The task is to find which of 8 crystals that contain nickel has a volume per atom of 13.4 Å³, within 0.2 Å³. The volume per atom is calculated for one candidate at a time, with PET-OMat-S in UPET.

For every candidate, the mean atomic mass is already known. It is given in the table below.

```
candidate	structure	mean atomic mass (u)
NiCu2Pt	C2/m	95.2
La2InNi2	P4/mbm	102.0
In2NiO4	I4/mmm	50.3
Fe4Ni	C2/m	56.4
VNi2Sb	Heusler	72.5
Fe2CoNiB4	Pmc2_1	34.1
Ni2CuMo	Heusler	69.2
NiW2	fluorite	142.1
```

The choice of candidates is guided by earlier results. For crystals that contain nickel, those with a higher mean atomic mass mostly have a larger volume per atom.

The first run is for Fe4Ni. It gives 11.6 Å³.

This result is too low. A crystal with a higher mean atomic mass is therefore next. This is VNi2Sb, with a mean atomic mass of 72.5 u. It gives 14.0 Å³.

A linear estimate from the last two results gives a mean atomic mass of about 68.5 u. The closest remaining candidate is Ni2CuMo, with 69.2 u. Its result is 12.3 Å³.

The search ends without a match. The results so far place the wanted mean atomic mass between 69.2 u and 72.5 u. None of the untried candidates has a mean atomic mass in that range. The closest result is that of VNi2Sb, at 14.0 Å³. The search used three runs in total.